We search for the strain along [111] under uniaxial stress that brings the volume per atom of CoSi2 (fluorite) to 13.062 Å³, allowing 0.008 Å³, using PBE in SIESTA 5.4.2. Runs are possible only at 0, +1, +2 and +3 %, so the answer is limited to these settings.

We start at 0 % and obtain 12.967 Å³. The value so far is too low. Since stretching a crystal usually gives it more volume, the next run moves to +2 %. It gives 13.067 Å³. The result is close enough to 13.062 Å³, and no further runs are needed. Exactly 13.062 Å³ would occur at about +1.90 %, interpolated between the runs.